We searched 9 crystals of space group P3m1 for a mean nearest-neighbour distance of 2.4962 Å within 0.0200 Å, running LDA in GPAW on one candidate at a time.

Below is the mean atomic mass of each candidate, which was known before the search.

\begin{tabular}{lr}
\hline
candidate & mean atomic mass (u) \\
\hline
Ga2SeS & 63 \\
Ga2AsP & 61 \\
Si3Ge2Sn2C3 & 50 \\
Zn3HgSeS3 & 71 \\
W2Se3S & 106 \\
Mo2Te3Se & 109 \\
WMoC & 97 \\
Ti2Cr2SiC3 & 33 \\
Cd3SeS2 & 80 \\
\hline
\end{tabular}

In earlier results for crystals of space group P3m1, the mean nearest-neighbour distance was mostly larger when the mean atomic mass was higher. The candidates were chosen with this in mind.

1. The mean nearest-neighbour distance of Ga2SeS, the first candidate, was 2.3853 Å.
2. The result was below the target, so Cd3SeS2 came next, at a higher mean atomic mass of 80 u. It gave 2.5049 Å.

It met the target of 2.4962 Å, so no further crystals were examined.